Among 13 crystals that contain germanium, a crystal with a mean nearest-neighbour distance of 2.2107 Å (tolerance 0.0300 Å) is sought. Each candidate is calculated separately with PET-MAD-S 1.6 in UPET. Each candidate is listed with its mean atomic mass, which does not need to be calculated.

| candidate | mean atomic mass (u) |
|---|---|
| TaGe (I4_1md) | 127 |
| Sc2GeSnSb2S8 (C222) | 56 |
| Ti4Ge3C (P-43m) | 53 |
| GePb5C4 (Imm2) | 116 |
| IrWGe2 (Heusler) | 130 |
| ZrHfSi2Ge4O16 (C2/m) | 36 |
| SiGe8SnC2 (Cm) | 63 |
| Ba2ZnGe2O7 (P-42_1m) | 50 |
| MoGe (P2_13) | 84 |
| BeAg2GeS4 (I-4) | 53 |
| Si5Ge3Sn2 (Imm2) | 60 |
| Al4GeSb2Se (I-42m) | 63 |
| Si2Ge3Pb (C222) | 80 |

Among crystals that contain germanium, a higher mean atomic mass has mostly gone with a larger mean nearest-neighbour distance in earlier results. The next candidate is chosen on this basis.

1. Candidate 1: IrWGe2. Calculated mean nearest-neighbour distance: 2.6625 Å.
2. Since the value exceeds the target, the search moves to a lower mean atomic mass. Si2Ge3Pb, at 80 u, gives 2.4726 Å.
3. To lower the result, Ba2ZnGe2O7 is chosen, whose mean atomic mass is lower (50 u). Its value is 1.9201 Å.
4. Since the value falls short of the target, the search moves to a higher mean atomic mass. SiGe8SnC2, at 63 u, gives 2.2005 Å.

SiGe8SnC2 meets the target with 2.2005 Å. The search required four runs.